Search over biaxial strain in the (0001) plane for a target in-plane stress in LiNbO3 (R3c)

Sought here is the biaxial strain in the (0001) plane at which LiNbO3 (R3c) attains an in-plane stress of 6.155 GPa, within 0.700 GPa, as calculated with LDA in VASP 6.6.1. At present, runs can be set up at -3, -1.5, +1.5 and +3 % only.

Starting at +1.5 %, the calculation yields 3.362 GPa. Because more stretching needs more tensile stress, a value that is too low calls for a move toward +3 %. The run there gives 6.328 GPa. With this, the search is complete after two runs.